For GeSnSeS (Pm) I wanted the biaxial strain in the (001) plane at which the band gap reaches 0.512 eV, within 0.020 eV. I searched for it with rVV10 calculations in the unnamed code. The settings are limited to -1.5, 0, +1.5 and +3 %, so any run has to use one of them.

The first run, at 0 %, gave 0.685 eV. The result lies above the target, but one run says nothing about the direction, so I added a run at +1.5 %. That gave 0.852 eV. A linear estimate from the last two runs points to about -1.6 %. I used -1.5 %, the closest available setting, and it gave 0.518 eV. Since this lies within the tolerance, no further runs were needed. The search took three runs in total.